# Biaxial strain in its plane required for a given mean nearest-neighbour distance of SnSb2Te4 (single layer)

The objective is a mean nearest-neighbour distance of 3.0740 Å for SnSb2Te4 (single layer), to within 0.0020 Å, by adjusting the biaxial strain in its plane. Each run is a PBE calculation in VASP. Only the following settings can be evaluated: -1.2, 0, +1.2 and +2.4 %.

The search begins at 0 %, which gives 3.0852 Å. The value so far is too high. Since stretching a crystal usually moves its atoms apart, the next run uses -1.2 %, which gives 3.0733 Å.

This is within the tolerance of the target, and the search ends. If interpolated between the runs, exactly 3.0740 Å would correspond to approximately -1.13 %.